The aim was a minimum direct gap of 0.73 eV for HgSe (P3_221), to within 0.01 eV, by adjusting the biaxial strain in the (0001) plane. The calculations used PBE in VASP. Structural relaxation was carried out separately, with PBE+D3(BJ), prior to these calculations. The available settings are limited to 0, +0.75, +1.5 and +2.25 %, so the answer has to be taken from among these.

At 0 %, the calculation gives 0.70 eV. With the first run at the end of the available range giving a value that is too low, all remaining settings lie on one side of it. Of these, +1.5 % is tried next and gives 0.77 eV. Drawing a straight line through the two most recent points puts the target near +0.64 %, so the next run is at +0.75 %, the closest setting available, and it yields 0.73 eV. This lies within the tolerance, so the search ends here.